Which of 10 crystals of space group P-43m has an elastic constant C12 of 37 GPa, within 4 GPa? To answer this, I calculated the elastic constant C12 of one candidate after another with r2SCAN in the unnamed plane-wave code. For reference, the candidates and their volume per atom, known from earlier calculations, are:

| candidate | volume per atom (Å³) |
|---|---|
| Cu4SO | 15.836 |
| GeSn4C3 | 18.891 |
| Y3GaN4 | 16.377 |
| Fe7RhRe4Si4 | 12.155 |
| Al4PN3 | 12.599 |
| Si3SnC4 | 11.587 |
| SiGe4Sn3 | 26.700 |
| Ge3As4 | 23.307 |
| GaIn3Sb4 | 33.545 |
| CrReO4 | 13.961 |

In earlier results for crystals of space group P-43m, the ones whose volume per atom is larger mostly have an elastic constant C12 that is lower. This trend, which I apply only within crystals of space group P-43m, guided the choice. Starting with Fe7RhRe4Si4, I obtain 252 GPa. Since the result exceeds the target, the next candidate has a larger volume per atom. I took GaIn3Sb4 (33.545 Å³) and obtained 31 GPa. Since the result falls short of the target, the next candidate has a smaller volume per atom. I took SiGe4Sn3 (26.700 Å³) and obtained 40 GPa. The search therefore ends here, with this crystal as the one sought.